**Adjustment of biaxial strain in the (0001) plane to meet a band gap specification for In3BiO6 (R3)**

Question: at which biaxial strain in the (0001) plane does the band gap of In3BiO6 (R3) reach 1.69 eV, within 0.01 eV? Calculations with PBEsol in GPAW are used to answer it. Only the following settings can be checked: -1, 0, +1 and +2 %.

Starting at 0 % yields 1.74 eV.

That is too high, and one run does not show which way to go. A second run at +1 % gives 1.69 eV. Since this is within tolerance, the search ends after two runs.